## In2Ag3Au (P-6m2): choosing the pressure to reach a given mean nearest-neighbour distance

I searched for the pressure at which the calculated mean nearest-neighbour distance of In2Ag3Au (P-6m2) equals 2.7327 Å within 0.0030 Å. All runs used PET-OMAD-S in UPET 0.3.1. I could run the calculations only at the following settings: 0, 2, 4 and 8 GPa.

A first run at 0 GPa resulted in 2.7668 Å. The last result was too high, and because pressure usually brings the atoms closer together, the following run used 4 GPa. It returned 2.7317 Å.

Since this value lies within the tolerance, no further runs were needed, and the search took two runs in total. Interpolating between the runs, exactly 2.7327 Å would be reached at about 3.89 GPa.